Search over strain along [001] under uniaxial stress for a given uniaxial stress of Mg3Cu5 (C222)

Task: set the strain along [001] under uniaxial stress so that the uniaxial stress of Mg3Cu5 (C222) is -2.197 GPa, within 0.200 GPa. Method: PBEsol. Program: VASP 6.6.1. Calculations can be done at -2, -1, +1 and +2 % and at no other setting.

First run at -1 %. Result: -0.931 GPa. Result so far: too high. From physics, more stretching needs more tensile stress. The search therefore continues with -2 %, which gives -2.221 GPa. The target -2.197 GPa is met within the tolerance. The search ends here. An interpolation between runs gives about -1.98 % for exactly -2.197 GPa.